### Search among crystals that contain tin for a target maximum atomic spin moment

We search 10 crystals that contain tin for a maximum atomic spin moment of 3.31 μB within 0.06 μB. The maximum atomic spin moment of each candidate is calculated separately with r2SCAN in GPAW. All crystal structures had previously been relaxed using PBEsol. We list the density of states near the Fermi level of the candidates in the table below. The values are taken from earlier calculations.

| candidate | structure | DOS within 0.2 eV of the Fermi level (states/eV per atom) |
|---|---|---|
| Fe3Sn | P6_3/mmc | 0.53 |
| CdCu2SnO4 | P-3m1 | 0.55 |
| NbFeSn2O6 | P4/mmm | 0.11 |
| FeRu2Sn | Heusler | 0.51 |
| MnNi2Sn | Heusler | 0.51 |
| FeIr2Sn | Heusler | 1.08 |
| FeOs2Sn | Heusler | 0.54 |
| MnCu2SnS4 | I-42m | 0.05 |
| MnCu2SnSe4 | I-42m | 0.10 |
| Mn4Co2SiSn | P-4m2 | 0.90 |

For crystals that contain tin, earlier results link the density of states near the Fermi level to the maximum atomic spin moment. Those with a higher density of states near the Fermi level mostly have a smaller maximum atomic spin moment. The search makes use of this trend. Starting with MnCu2SnS4, the result is 4.12 μB. This result is too high, so the next candidate should have a higher density of states near the Fermi level. It is NbFeSn2O6, with a density of states near the Fermi level of 0.11 states/eV per atom, and gives 3.98 μB. Too high a result calls for a higher density of states near the Fermi level. The candidate FeRu2Sn, at 0.51 states/eV per atom, gives 3.27 μB. This crystal meets the target within the tolerance. The search is complete.